**Which of the crystals of space group Pm has the wanted effective hole mass?**

Task: which of 10 crystals of space group Pm has an effective hole mass of 0.14 mₑ, within 0.02 mₑ? We calculate the effective hole mass with PBEsol in VASP 6.6.1, one candidate at a time. We already know the band gap of every candidate from earlier calculations:

| candidate | band gap (eV) |
|---|---|
| AlGaIn2Se4 | 0.723 |
| Al2GaInSe2S4 | 0.717 |
| Al3GaInAs2P3 | 0.933 |
| Al10Sb5As2P3 | 0.514 |
| Cs4Pb4Br11Cl | 2.783 |
| Si5Ge7 | 0.323 |
| Mg7HgTe8 | 1.339 |
| CdZnS2 | 1.266 |
| MgZn4Hg3S8 | 0.681 |
| Al7Ga2InSb6As4 | 0.304 |

We use a trend from earlier results. In crystals of space group Pm, a larger band gap usually comes with a larger effective hole mass.

For MgZn4Hg3S8, the first candidate, the effective hole mass is 0.33 mₑ. The result is too high, so we go to a smaller band gap. The next candidate is Si5Ge7 (band gap 0.323 eV). We get 0.13 mₑ. So this crystal is the one we wanted. We stop.